For FeNi3 (Cu3Au type), the question is which biaxial strain in the (001) plane yields an in-plane stress of −6.7 GPa, within 0.6 GPa. The answer is sought through PBEsol calculations performed with VASP. Calculations are available only at the following settings: -2, -1, +1 and +2 %.

Starting at +1 %, the value obtained is 2.7 GPa. At this stage the result is too high. It is known that more stretching needs more tensile stress. The search therefore moves to −2 %, where the value is −6.7 GPa. This meets the target within the tolerance. The search concludes after two runs.